**Tuning the minimum direct gap of Ba2ZrSnO6 (P4/mmm) by biaxial strain in the (001) plane**

Calculations with HSE06@PBE, performed in GPAW, are used to determine the biaxial strain in the (001) plane at which the minimum direct gap of Ba2ZrSnO6 (P4/mmm) equals 4.13 eV to within 0.02 eV. The calculations were performed on structures that had been relaxed with PBEsol beforehand. Calculations are available only at the following settings: -2.4, -1.2, 0, +1.2 and +2.4 %.

A first calculation is made at 0 % and returns 4.36 eV. This is above the target, and a single run does not show in which direction to move. A second run is therefore made at -1.2 %, giving 4.47 eV. The last two results, joined by a straight line, point to about +2.5 %. Calculation at the nearest available setting, +2.4 %, returns 4.12 eV. This value satisfies the tolerance, and the search therefore ends.